The density of TaWSi2C4 (P3m1) is calculated at several values of biaxial strain in the (0001) plane with r2SCAN in VASP 6.6.1, until it reaches 8.25 g/cm³ to within 0.01 g/cm³. The settings open to calculation are limited to -2.4, -1.6, -0.8 and 0 %.

A first run at 0 % yields 8.16 g/cm³.

At this stage the result is too low. It is known that stretching a crystal usually lowers its density, so the search moved to −0.8 %, which gave 8.25 g/cm³. As this is within the tolerance around the target, the search ends.